**Selecting a crystal by minimum optical phonon frequency from crystals of space group Fmmm**

Which of 13 crystals of space group Fmmm comes to a minimum optical phonon frequency of 51 cm⁻¹, within 4 cm⁻¹? Calculations with PET-MAD-S 1.6 in UPET, made one candidate at a time, answer this. Earlier calculations give the mean nearest-neighbour distance for every candidate, as shown below.

```
candidate  mean nearest-neighbour distance (Å)
AlGaCu                                  2.5274
V2F                                     1.9065
NbMo2                                   2.7117
ZnCuSn                                  2.6484
AgMo4                                   2.6932
Nb2F                                    2.0744
W3Mo2Si10                               2.5832
Nb2W3                                   2.7546
AlCuSn                                  2.6717
TiW4                                    2.7388
SiGe                                    2.3896
CaSbI                                   3.0547
SiSn                                    2.5192
```

Earlier results for crystals of space group Fmmm show that those with a larger mean nearest-neighbour distance mostly have a lower minimum optical phonon frequency, and I used this to guide the choice.

1. A first calculation for AlCuSn gave 77 cm⁻¹.
2. This is too high, so I turned to a crystal with a larger mean nearest-neighbour distance: TiW4, whose mean nearest-neighbour distance is 2.7388 Å. It gave 63 cm⁻¹.
3. To bring the value down, I chose Nb2W3, whose mean nearest-neighbour distance is larger at 2.7546 Å. Its result was 59 cm⁻¹.
4. The value was too high. CaSbI has a larger mean nearest-neighbour distance (3.0547 Å) and gave 50 cm⁻¹.

This crystal is the one that was sought, and the search ended after four runs.